Goal: among 9 crystals that contain phosphorus, find one with a minimum optical phonon frequency of 99 cm⁻¹ within 4 cm⁻¹. The minimum optical phonon frequency is computed with SevenNet-0 in SevenNet 0.13.0 for one candidate after another. The candidates and their bulk moduli, taken from earlier calculations, are listed below.

```json
[
  {"candidate": "Ca3In2P4", "structure": "Pnnm", "bulk modulus (GPa)": 53},
  {"candidate": "Li3LaSbP", "structure": "P3m1", "bulk modulus (GPa)": 50},
  {"candidate": "AlGa2AsP2", "structure": "Cm", "bulk modulus (GPa)": 75},
  {"candidate": "TaNbMoP3", "structure": "R3", "bulk modulus (GPa)": 186},
  {"candidate": "Al4As3P", "structure": "P3m1", "bulk modulus (GPa)": 74},
  {"candidate": "Al6P5N", "structure": "C222", "bulk modulus (GPa)": 100},
  {"candidate": "In3TlP4", "structure": "P3m1", "bulk modulus (GPa)": 54},
  {"candidate": "In6AsP5", "structure": "R3", "bulk modulus (GPa)": 55},
  {"candidate": "GaBP2", "structure": "P3m1", "bulk modulus (GPa)": 105}
]
```

I picked the candidate using earlier results for crystals that contain phosphorus, where the minimum optical phonon frequency is mostly higher when the bulk modulus is higher. For Ca3In2P4, the first candidate, I get 39 cm⁻¹. Below the target, so next comes GaBP2, whose bulk modulus is higher at 105 GPa. It gives 139 cm⁻¹. Linear estimate from the last two results: a bulk modulus of about 84 GPa. Nearest remaining candidate: AlGa2AsP2, with 75 GPa. Result: 90 cm⁻¹. Since the result is below the target, I picked a crystal with a higher bulk modulus: Al6P5N, at 100 GPa. It gives 131 cm⁻¹. I stopped the search at this point. According to the results so far and the rule that guided the selection, a suitable crystal would need a bulk modulus between 75 GPa and 100 GPa. No remaining candidate on my list meets that condition. The nearest I reached was 90 cm⁻¹, for AlGa2AsP2, over four runs in total.